Tuning the band gap of MgZnCdO3 (Imm2) through the thickness of a film with (100) faces

The task is to find the thickness of a film with (100) faces at which MgZnCdO3 (Imm2) has a band gap of 0.94 eV, to within 0.01 eV, using calculations with PBEsol in Quantum ESPRESSO. For this task, the runs have been set up at 5, 6.7, 8.3 and 10 Å and at no other settings.

Our first run is at 6.7 Å, and it comes out at 1.10 eV.

That is above the target, but one point is not enough to know in which direction to move. A second run at 8.3 Å gives 1.00 eV.

The direction was right, the distance too small. Going on to 10 Å, we get 0.94 eV.

This result is within the tolerance, which completes the search.